Search over pressure for a set lattice parameter c in PbTiO3 (I4/mcm)

For PbTiO3 (I4/mcm), at which pressure does the lattice parameter c come to 7.704 Å within 0.009 Å? This is settled by PET-OMAD-S calculations in UPET. We can run at 0, 4, 8, 12 and 16 GPa and at no other settings.

First run at 0 GPa: 7.847 Å. Because pressure usually shortens the lattice parameters, and the current value is too high, 4 GPa is the setting to try next. It gives 7.793 Å. On a straight line through the last two results, the target would lie at about 10.6 GPa. The nearest setting to hand is 12 GPa. It gives 7.702 Å. That is within the tolerance of the target, so the search stops here after three runs.